### Finding the strain along [100] under uniaxial stress that gives TaCo2Ru (P4/mmm) the wanted volume per atom

The question here is what strain along [100] under uniaxial stress brings the volume per atom of TaCo2Ru (P4/mmm) to 12.678 Å³, to within 0.006 Å³. Calculations with r2SCAN in VASP answer it. For this check, the available settings are -1.2, 0, +1.2 and +2.4 %, so the answer has to come from one of those.

The first calculation, at 0 %, gives 12.712 Å³. The value so far is too high. Since stretching a crystal usually gives it more volume, the next run goes to −1.2 %, which gives 12.677 Å³.

That is within the tolerance, so the search stops here. For exactly 12.678 Å³, interpolation between the runs gives roughly −1.17 %.